### Control of volume per atom in AlAs (zinc blende) by strain along [110] under uniaxial stress

At which strain along [110] under uniaxial stress does the volume per atom of AlAs (zinc blende) come to 22.68 Å³, within 0.03 Å³? This question is addressed by PBEsol calculations performed with the unnamed plane-wave code. No settings other than -3, -1.5, 0, +1.5 and +3 % were included in the calculations.

At 0 %, the first run returns 22.84 Å³. The present value is too high. Because stretching a crystal usually gives it more volume, the appropriate next setting is -1.5 %, and this yields 22.67 Å³.

Agreement with 22.68 Å³ is thus achieved within the tolerance, concluding the search after two runs. Interpolation between runs places the exact target of 22.68 Å³ at approximately -1.41 %.